At which pressure does the lattice parameter c of Hf2GeSnO8 (Cmm2) reach 6.3417 Å, within 0.0020 Å? We answer this with calculations using PBE in GPAW. Settings in between cannot be run. The allowed settings are 0, 2, 4, 6 and 8 GPa.

We begin with 8 GPa. This gives 6.2928 Å. The result so far is too low. We know that pressure usually shortens the lattice parameters. So the next run uses 4 GPa. It gives 6.3163 Å. The last two runs give a linear estimate of about -0.3 GPa. The nearest available setting is 0 GPa. There we get 6.3413 Å. The tolerance is met. The search took three runs in total.

The table below lists all runs described above, in the order in which they were made.

| pressure (GPa) | c (Å) |
|---|---|
| 8 | 6.2928 |
| 4 | 6.3163 |
| 0 | 6.3413 |